For Na2CO3 (P6_3/mmc) we search for the share of Na replaced by Ag that gives a density of 4.9 g/cm³ within 0.1 g/cm³. Each run is a PBEsol+D3 calculation in SIESTA. Calculations can be done at 0, 25, 50, 75 and 100 %, and at no other setting.

At 100 % the result is 5.8 g/cm³. With the first run at an end of the range and its value too high, there is just one side left to search. Next in line is 50 %, giving 4.4 g/cm³. From the last two runs, a straight line predicts the target at roughly 68 %. The nearest setting on offer is 75 %. It yields 5.1 g/cm³. The search ends without a match. The target of 4.9 g/cm³ lies between the results for 50 % and 75 %, which are neighbouring settings, but neither result is within the tolerance. The closer one is 75 %, with 5.1 g/cm³. A straight line between the two results reaches the target at about 68 %.